Question: at which pressure does the lattice parameter a of TaNi2 (I4/mmm) reach 3.0799 Å, within 0.0030 Å? We answer this with WC calculations in GPAW. Runs can be done at 0, 5, 10 and 15 GPa and nowhere else. Any answer has to come from one of these settings.

Starting point: 0 GPa. This gives 3.1433 Å. So far the result is too high. From physics, pressure usually shortens the lattice parameters. The next setting is chosen on the side this points to. 10 GPa gives 3.0997 Å.

From a linear estimate, the target lies at about 14.5 GPa. We pick 15 GPa, the nearest available setting, and get 3.0805 Å. That is within the tolerance of the target. The search ends here.